The task: find the thickness of a film with (11-20) faces at which Ti2CN (R-3m) has a work function of 3.871 eV, within 0.010 eV. We use PBE in Quantum ESPRESSO 7.5 for each run. Keep the available settings in mind. They are 4.5, 6.1, 7.6 and 9.1 Å, and nothing in between.

The first run, at 9.1 Å, gives 3.633 eV.

The first run sat at one end of the settings, and the value was too low. There is nowhere to go but the other way. So the next run uses 6.1 Å, which gives 3.684 eV.

Right direction, not far enough. We continue to 4.5 Å and get 3.870 eV.

Good, that is within the tolerance. No more runs are needed.